The task is to find the biaxial strain in the (0001) plane at which In2Ni3Cu (P-6m2) has a density of 8.161 g/cm³, within 0.010 g/cm³, using SevenNet-l3i5 in SevenNet 0.13.0. Calculations are available only at the following settings: -1, -0.5, 0, +0.5 and +1 %.

The run at 0 % comes first and gives 8.110 g/cm³. The value so far is too low. Since stretching a crystal usually lowers its density, the next run uses -1 %, which gives 8.210 g/cm³. A straight line through the two latest runs gives about -0.51 %. Rounded to the nearest setting, -0.5 %, the run yields 8.159 g/cm³. The value falls inside the tolerance around the target, 8.161 g/cm³, and the search ends.